The aim is the pressure at which the mean nearest-neighbour distance of K2Te (antifluorite) comes to 3.2794 Å, within 0.0100 Å. The runs use PBEsol in Quantum ESPRESSO. The accessible settings are limited to 0, 1.5, 3 and 4.5 GPa.

Run one, at 0 GPa: 3.4983 Å. So far the result is too high. Because pressure usually brings the atoms closer together, the search moves to 1.5 GPa. The result there is 3.3997 Å.

A straight line through the two latest results meets the target near 3.3 GPa, so the next run uses 3 GPa and gives 3.3290 Å. A straight line through the last two runs reaches the target at about 4.1 GPa. The nearest available setting, 4.5 GPa, gives 3.2735 Å. This is within the tolerance, so the search ends.